This search looks for the pressure at which the mean nearest-neighbour distance of WMoO6 (Cmmm) comes to 1.8701 Å, within 0.0020 Å, using PET-OMat-S in UPET. The available runs cover 0, 5, 10 and 15 GPa and no other settings.

At 0 GPa, the first calculation yields 1.9138 Å. The value so far is too high. Since pressure usually brings the atoms closer together, the search moves to 5 GPa, which gives 1.8977 Å. From a linear estimate on the last two points, the target lies at about 13.6 GPa. The run at the nearest setting, 15 GPa, gives 1.8708 Å. That is within the tolerance, which ends the search after three runs.